Entropy at 298 K of crystals of space group Cm: selection of a candidate

The question is which of 10 crystals of space group Cm has an entropy at 298 K within 0.90 J/(K·mol of atoms) of 34.66 J/(K·mol of atoms). PBEsol calculations in VASP 6.6.1 are done for one candidate at a time.

For each candidate, the mean nearest-neighbour distance is already known from earlier calculations and is shown in the table.

```
candidate    mean nearest-neighbour distance (Å)
MgCdTe2                                   2.7926
B6Sb5As                                   2.1798
Mg3ZnO4                                   2.0087
Tl2Bi2TeSe3                               3.0193
Al3SbAsP                                  2.4371
Y2Tl2TeS3                                 2.8746
GaIn3N4                                   2.0491
CsRb3Pd2C4                                2.1693
Al2GaAs2P                                 2.3964
Ba2Mg4Sb3As                               2.9186
```

Among crystals of space group Cm, a larger mean nearest-neighbour distance has mostly gone together with a higher entropy at 298 K in earlier results, and the choice was made accordingly. The first candidate is B6Sb5As, with an entropy at 298 K of 19.89 J/(K·mol of atoms). The value is under the target. Next is MgCdTe2, whose mean nearest-neighbour distance is larger, at 2.7926 Å. The result is 43.60 J/(K·mol of atoms). Because the result is too high, Al3SbAsP is calculated next, as its mean nearest-neighbour distance of 2.4371 Å is smaller. It gives 27.87 J/(K·mol of atoms). Based on the results and the rule used to guide the search, the crystal sought should have a mean nearest-neighbour distance between 2.4371 Å and 2.7926 Å. None of the remaining candidates falls within these limits, so the search was stopped. The nearest value came from Al3SbAsP (27.87 J/(K·mol of atoms)).